At which biaxial strain in the (001) plane does the density of TiAlCoCu (P4mm) reach 6.470 g/cm³, within 0.006 g/cm³? I answer this with PBEsol calculations in VASP. In this workflow I am limited to the settings -0.8, 0, +0.8 and +1.6 %.

My first run is at +0.8 % and gives 6.430 g/cm³. The value so far is too low. Since stretching a crystal usually lowers its density, I moved to 0 %, which gave 6.473 g/cm³. The value is within the tolerance, which completes the search in two runs.